We search for the strain along [1-100] under uniaxial stress at which the volume per atom of MgCdSn2O6 (R3) reaches 12.215 Å³ within 0.006 Å³, using PBEsol calculations in VASP. The available settings are limited to -1, 0, +1 and +2 %.

The first run, at 0 %, gives 12.134 Å³.

We know that stretching a crystal usually gives it more volume. As the present value is too low, the search continues with +2 % and obtains 12.215 Å³.

This satisfies the tolerance, and the search concludes.